This search aimed to find, among 11 films with (010) faces that contain phosphorus, one whose electron affinity came within 0.05 eV of 4.27 eV. Each candidate was calculated in turn with r2SCAN using GPAW 26.7.0. Before these calculations, the structures had been relaxed using PBEsol.

The band gap of each candidate was already known from earlier calculations and is listed below.

| candidate | crystal structure | film | band gap (eV) |
|---|---|---|---|
| Al2GaIn2P5(010) | Cm | 6.0 Å | 0.8 |
| Ga2InP3(010) | Imm2 | 17.7 Å | 1.1 |
| Al2GaInP4(010) | Cm | 9.8 Å | 1.3 |
| Ga3AsP2(010) | Cm | 17.5 Å | 1.3 |
| Ga4InAs2P3(010) | Cm | 4.0 Å | 2.0 |
| AlGa2As2P(010) | Imm2 | 17.8 Å | 1.2 |
| AlGaBP3(010) | Imm2 | 3.6 Å | 1.6 |
| AlGa3As2P2(010) | Cm | 9.8 Å | 1.1 |
| Al2GaP3(010) | Imm2 | 5.8 Å | 0.8 |
| Al2Ga3AsP4(010) | Cm | 3.9 Å | 2.2 |
| AlGa2AsP2(010) | Imm2 | 7.8 Å | 1.4 |

Earlier results for films with (010) faces that contain phosphorus showed that those with a larger band gap mostly had a smaller electron affinity, and this guided the choice of candidates. First, Ga2InP3(010) was calculated, with a result of 4.41 eV. The value exceeded the target, and AlGa2As2P(010), whose band gap of 1.2 eV was larger, was calculated next. It gave 4.26 eV. With this result the crystal being looked for had been found, after two runs.